Finding the pressure that gives Zr3Hf2O10 (R-3m) a target lattice parameter a

To find the pressure that brings the lattice parameter a of Zr3Hf2O10 (R-3m) to 3.5462 Å (within 0.0020 Å), I ran a series of LDA calculations with SIESTA. You can't pick an arbitrary value here. Runs are possible only at 0, 2, 4 and 6 GPa.

Starting at 6 GPa, the run gives 3.5236 Å. At this point the result is too low. The physics helps here: pressure usually shortens the lattice parameters. So 4 GPa is the sensible next step, and it returns 3.5321 Å. Fitting a straight line to the last two runs suggests 0.7 GPa. The closest setting on offer is 0 GPa, and the result is 3.5492 Å. The results at 0 GPa and 4 GPa fall on either side of the target. A run at 2 GPa, between the two, gives 3.5408 Å. This is a case where the available settings are simply too coarse. The results for the neighbours 0 GPa and 2 GPa bracket 3.5462 Å, but neither is within tolerance. The nearest is 0 GPa, at 3.5492 Å. A straight-line interpolation between the two suggests about 0.7 GPa.